The aim is to find the strain along [001] under uniaxial stress at which the density of W2MoO9 (Cmmm) reaches 5.50 g/cm³, to within 0.01 g/cm³. Calculations with PET-OMat-S in UPET 0.3.1 are used for this. Only the following settings can be calculated: -1.5, 0, +1.5 and +3 %.

The first run, at 0 %, gives 5.43 g/cm³. So far the value is too low. It is known that stretching a crystal usually lowers its density. Accordingly, -1.5 % is tried next and gives 5.50 g/cm³. That meets the target of 5.50 g/cm³ within the tolerance, and the search stops after two runs.